Among 12 crystals that contain lutetium, the search looks for one with a band gap of 4.660 eV, within 0.200 eV. Each candidate is calculated separately with HSE06@PBE in GPAW. The crystal structures were relaxed beforehand with a different method, PBEsol.

The mean atomic mass of each candidate is already known and is listed below.

```
candidate   structure  mean atomic mass (u)
NaLuC4             Cm                    41
LuAlO3           Imma                    50
RbLuTe2          R-3m                   129
LuGaO3             Cm                    59
Lu2MgS4         I-42d                    72
LuYAl2O6        I-42m                    41
LiLu4AlSe8      F-43m                    98
LuAgO2           R-3m                    79
LuAlGa2S6          R3                    53
CsLuS2           R-3m                    93
LuYO3          I4/mcm                    62
LiLuF4         I4_1/a                    43
```

In crystals that contain lutetium, the band gap is mostly smaller when the mean atomic mass is higher, as earlier results show. The search uses this trend to pick candidates.

The first run, for LuAgO2, yields a band gap of 3.619 eV.

The result lies below the target. Next is Lu2MgS4, whose mean atomic mass of 72 u is lower, and the calculation gives 3.435 eV.

Contrary to the rule of thumb, Lu2MgS4 lies further from the target, which shows that mean atomic mass alone does not decide. The search goes on. With the value too low, LuGaO3 follows, with a lower mean atomic mass of 59 u. It yields 4.595 eV.

The value meets the target 4.660 eV within the tolerance, so this crystal is the result of the search.